# Finding the biaxial strain in the (001) plane that gives MgBe3Ge4P8 (C2) the wanted minimum direct gap

The question is at which biaxial strain in the (001) plane the minimum direct gap of MgBe3Ge4P8 (C2) reaches 1.10 eV, within 0.02 eV. I answered it with PBEsol calculations in GPAW 26.7.0 with local orbitals. The atomic positions and cells were relaxed with HSE06 first, and the calculations here were run on those structures. Runs are limited to -2.25, -1.5, -0.75 and 0 %, and no other settings are available.

The first run, at -2.25 %, gives 0.73 eV. Since the first run used an extreme setting and its value was too low, the search can only move one way from there. The next run, with -0.75 %, gave 1.01 eV. From the last two runs, a linear estimate gives about -0.27 %. The next run is at 0 %, the closest setting available, and it gives 1.09 eV. That's within the tolerance, so the search is done.